### Strain along [001] under uniaxial stress as a control on the transverse strain of Ta2WMo2 (Fmmm)

Our target is a transverse strain of -0.3 % for Ta2WMo2 (Fmmm), within 0.1 %. We vary the strain along [001] under uniaxial stress and calculate each setting with EAM in LAMMPS 22 Jul 2025. Here the calculation accepts only a few settings, namely -1.6, -0.8, +0.8 and +1.6 %.

A first calculation at +1.6 % gives -0.5 %. The last value is too low, and a crystal that is stretched in one direction usually shrinks across it. So we step to -0.8 %, where the calculation returns 0.3 %. A straight line through the last two runs reaches the target at about +1.00 %. The nearest available setting is +0.8 %, which gives -0.2 %. This result meets the target within the tolerance, and the search ends.